Searching crystals of three elements for a chosen band gap

The question is which of 12 crystals of three elements has a band gap of 1.99 eV, within 0.20 eV. We calculate the band gap one candidate at a time, with WC in Quantum ESPRESSO 7.5. The geometry of each crystal comes from an earlier relaxation with PBEsol.

The mean atomic mass is already known for each candidate, as listed below.

| candidate | mean atomic mass (u) |
|---|---|
| HgPdS2 (P3m1) | 93 |
| ZrSi2O6 (C222) | 27 |
| NaAu4Bi2 (R-3m) | 176 |
| Zn2TeSe (Pmn2_1) | 84 |
| FeCo2Ni (Pmm2) | 58 |
| FeCo2Pd3 (Cm) | 82 |
| SrTiO3 (I4/mcm) | 37 |
| TiCo6Ge6 (P6/mmm) | 64 |
| CaTiO3 (cubic perovskite) | 27 |
| NaBF4 (Cmcm) | 18 |
| La5YO9 (Cm) | 62 |
| RbBiS2 (R-3m) | 90 |

In earlier results for crystals of three elements, the mean atomic mass and the band gap mostly move in opposite directions: a higher mean atomic mass tends to come with a smaller band gap. This informs which candidate we take.

The search begins with NaAu4Bi2, whose band gap turns out to be 0.00 eV. That is too low, so we turn to a crystal with a lower mean atomic mass: RbBiS2, whose mean atomic mass is 90 u. It gives 1.29 eV. A straight line through the last two results puts the target at a mean atomic mass of about 43 u. Of the remaining candidates, SrTiO3 comes nearest (37 u), and it gives 1.96 eV. This crystal satisfies the requirement, and we can stop after three runs.